This search looks among 11 crystals that contain silver for one with a maximum zone-centre phonon frequency without LO shift of 611.83 cm⁻¹, within 40.00 cm⁻¹. Candidates are calculated one by one with SevenNet-0+D3(BJ) in SevenNet 0.13.0. We start from known values of the volume per atom. Earlier calculations give them for all candidates, as listed below.

| candidate | volume per atom (Å³) |
|---|---|
| LiLa4AgO8 (Cmmm) | 13.8 |
| LiAgAu2I8 (P-1) | 32.0 |
| Ag2Si2O5 (P2) | 14.6 |
| CuAgCl2 (P-4m2) | 22.1 |
| Mg2GaAgSe4 (I-42m) | 25.3 |
| BaMgAg2P2O8 (P-3m1) | 12.7 |
| La4GaAgO8 (C2/m) | 14.7 |
| Ba2AgSbO6 (I4/m) | 14.9 |
| KNa4AgSb2 (R-3m) | 27.5 |
| AgI (P4/nmm) | 29.6 |
| AgBF4 (Cmcm) | 13.7 |

For crystals that contain silver, earlier results link the volume per atom and the maximum zone-centre phonon frequency without LO shift. A larger volume per atom mostly means a lower maximum zone-centre phonon frequency without LO shift. The choice of candidates follows this rule.

1. The first candidate is Ag2Si2O5. Its maximum zone-centre phonon frequency without LO shift comes out at 1114.91 cm⁻¹.
2. This is too high, so the next candidate has a larger volume per atom: Mg2GaAgSe4, with 25.3 Å³. It gives 266.60 cm⁻¹.
3. A straight line through the last two results puts the target at a volume per atom of about 20.9 Å³. Of the candidates left, CuAgCl2 comes nearest, with 22.1 Å³. It gives 234.58 cm⁻¹.
4. Against the rule of thumb, CuAgCl2 gives a value further from the target. The volume per atom does not tell the whole story. We continue. Since the value is too low, we move to a smaller volume per atom. The candidate is La4GaAgO8 (14.7 Å³), which gives 611.36 cm⁻¹.

The result is close enough to the target of 611.83 cm⁻¹. This crystal is the answer, found after four runs.